Suppose we want the density of HfTi2WSi4 (Pm) to be 7.688 g/cm³, give or take 0.008 g/cm³. What biaxial strain in the (010) plane is needed? Calculations with SevenNet-l3i5, using SevenNet 0.13.0, will tell us. You cannot pick any setting you like, though. A run can be carried out at 0, +1, +2 and +3 % only.

We begin at 0 %, which gives 7.739 g/cm³. With the value currently too high, we can use the fact that stretching a crystal usually lowers its density. This points us to +2 %, which gives 7.635 g/cm³.

Fitting a straight line to the last two runs puts the target at about +1.0 %. Running at the nearest available setting, +1 %, we obtain 7.686 g/cm³. This lies within the tolerance, so the search is finished after three runs.